For SnS2 (CdI2 type), we search for the share of Sn replaced by Nb that brings the mean nearest-neighbour distance to 2.6137 Å, accepting any result within 0.0060 Å. All runs use optPBE-vdW in VASP. Runs are available at 0, 25, 50, 75 and 100 % and at no other settings.

Starting at 25 %, we get a result of 2.5535 Å.
The result is lower than wanted. Which way to move is not yet known from one run, so the next calculation is at 0 %. It gives 2.6138 Å.
The result is close enough to the target of 2.6137 Å, and no further runs are needed.